# Screening crystals that contain arsenic by effective hole mass

The search covers 8 crystals that contain arsenic. The goal is an effective hole mass within 0.030 mₑ of 0.602 mₑ, computed with r2SCAN+rVV10 in VASP for one candidate after another. Before these calculations, the structures were relaxed with PBE+D3(BJ).

Known band gaps from earlier calculations, one per candidate:

\begin{tabular}{lr}
\hline
candidate & band gap (eV) \\
\hline
ScAsTeSe2 (R3m) & 0.7 \\
Bi3Sb4AsTe6Se6 (Pm) & 0.3 \\
TaGaAs2Br2 (Pm) & 0.5 \\
AlB7As8 (Imm2) & 0.6 \\
BiSb2AsTe3Se3 (Pm) & 0.4 \\
Al2BAsN4 (Cm) & 0.9 \\
As4Te3S3 (R3m) & 0.4 \\
SrPbAsBr (Pmm2) & 0.4 \\
\hline
\end{tabular}

Earlier results for crystals that contain arsenic show that those with a larger band gap mostly have a larger effective hole mass. This guides the choice.

1. Al2BAsN4 is calculated first and gives 1.039 mₑ.
2. The value is too high. Moving to a smaller band gap, we take AlB7As8, whose band gap is 0.6 eV, and obtain 0.673 mₑ.
3. The last two results, joined by a straight line, point to a band gap of roughly 0.5 eV. Among those left, TaGaAs2Br2 is closest at 0.5 eV, and its result is 0.597 mₑ.

The result meets the target, so this crystal ends the search.